A search among crystals that contain aluminium for a chosen formation energy

Among 10 crystals that contain aluminium, I looked for one with a formation energy of -0.695 eV/atom, within 0.090 eV/atom, calculating the formation energy with MACE-MPA-0 in MACE for one candidate at a time. For each candidate, the volume per atom has been calculated previously and is given in the following table.

\begin{tabular}{lr}
\hline
candidate & volume per atom (Å³) \\
\hline
NbAlRu2 (P4/mmm) & 14.945 \\
LaScAl2O6 (I-42m) & 10.450 \\
MgZnAl2Ga2O8 (Imm2) & 10.259 \\
Al2NiAgRu (I4mm) & 14.326 \\
AlSbAsN (P3m1) & 20.353 \\
Al2CoRu (I4/mmm) & 12.655 \\
AlRuO3 (cubic perovskite) & 9.794 \\
Al2GaInO6 (P-6m2) & 11.221 \\
Al2GaAs2P (Imm2) & 22.531 \\
AlGaPN (Pmm2) & 15.345 \\
\hline
\end{tabular}

For crystals that contain aluminium, earlier results indicate that the formation energy is mostly higher where the volume per atom is larger. The choice of candidates followed this.

For NbAlRu2, the first candidate, the result was -0.569 eV/atom. To bring the value down, the next crystal needed a smaller volume per atom. I took Al2CoRu, with 12.655 Å³, and the result was -0.641 eV/atom. This is the crystal sought. The search took two runs in total.